Target: a band gap of 2.89 eV ± 0.02 eV for Ge2SiN4 (P2_1/m). The setting varied is biaxial strain in the (001) plane, and each run is an LDA calculation in GPAW. The available settings are limited to 0, +0.8, +1.6 and +2.4 %.

Run 1 is at +2.4 % and gives 2.74 eV.

An undershoot at the very first run, which used the outermost setting, leaves a single direction open. Moving one step in that direction, to +1.6 %, gives 2.88 eV.

As this is close enough to the target of 2.89 eV, no further runs were needed.